Calculations with PBEsol, performed in Quantum ESPRESSO, are used to find the biaxial strain in the (110) plane at which SnO2 (rutile) has a mean nearest-neighbour distance of 2.0786 Å, allowing a deviation of 0.0010 Å. Calculations are available only at the settings 0, +1.2, +2.4 and +3.6 %.

The first run, at 0 %, gives 2.0693 Å. It is established that stretching a crystal usually moves its atoms apart. Since the value so far is too low, the search moved to +2.4 %, where the calculation gave 2.0863 Å. A straight line through the last two runs reaches the target at about +1.3 %. The nearest available setting is +1.2 %, which gives 2.0789 Å. This meets the target of 2.0786 Å within the tolerance, and the search concludes after three runs.